Using VASP with r2SCAN, we change the pressure for NaI (rock salt) until its volume per atom lies within 0.10 Å³ of 32.61 Å³. The available settings are 0, 0.5, 1 and 1.5 GPa, and no others.

The run at 0 GPa comes first and returns 33.48 Å³.

The current result is too high. Because pressure lowers the volume per atom, the step goes to 0.5 GPa. It gives 32.61 Å³. That meets the target 32.61 Å³ within the tolerance. Search complete after two runs.